Runs with r2SCAN+rVV10 in VASP are to find the pressure at which the mean nearest-neighbour distance of In4GeC2 (R3m) is 2.4007 Å, within 0.0030 Å. Choice of setting is restricted to 0, 2, 4 and 8 GPa.

Run 1, at 8 GPa, gives 2.3458 Å. Because pressure usually brings the atoms closer together and the current value is too low, 4 GPa is tried next. It gives 2.3704 Å. By a linear estimate the target lies at about −0.9 GPa. Next run at 0 GPa, the nearest setting: 2.4024 Å. That meets the target of 2.4007 Å within tolerance after three runs. Search complete.